**Candidates among crystals of space group P4mm that contain selenium with a prescribed shear modulus**

Among 10 crystals of space group P4mm that contain selenium, a crystal with a shear modulus of 18.61 GPa, within 0.90 GPa, is sought. Calculations with PBEsol in VASP are carried out for one candidate after another. Values of the mean nearest-neighbour distance from earlier calculations are given below for all candidates.

| candidate | mean nearest-neighbour distance (Å) |
|---|---|
| TiPbSeO2 | 2.16 |
| K2Ag2TeSe | 3.00 |
| Na2Ag2TeSe | 2.88 |
| NaLiCu2Se2 | 2.60 |
| Li2Ag2TeSe | 2.73 |
| Cu2Ag2TeSe | 2.66 |
| Sr2Cu2SeSF2 | 2.43 |
| Li2Cu2TeSe | 2.60 |
| WSeO6 | 1.73 |
| Na2Zn2SiSe | 2.67 |

Earlier results for crystals of space group P4mm that contain selenium show that those with a larger mean nearest-neighbour distance mostly have a lower shear modulus. This was used to guide the choice of candidates.

The calculation for the first candidate, K2Ag2TeSe, yields 13.40 GPa.

The last value lies below the target. Moving to a smaller mean nearest-neighbour distance, Na2Ag2TeSe (2.88 Å) is calculated, and 15.25 GPa is obtained.

A straight line through the last two results puts the target at a mean nearest-neighbour distance of about 2.66 Å. Of the remaining candidates, Cu2Ag2TeSe comes closest (2.66 Å), and it gives 12.85 GPa.

The result for Cu2Ag2TeSe has moved away from the target, against the rule of thumb, so the mean nearest-neighbour distance is not all that counts. The search is continued. With the result too low, NaLiCu2Se2 is taken next, as its mean nearest-neighbour distance of 2.60 Å is smaller. It gives 18.66 GPa.

The target 18.61 GPa is thereby met, so this crystal was taken as the one looked for.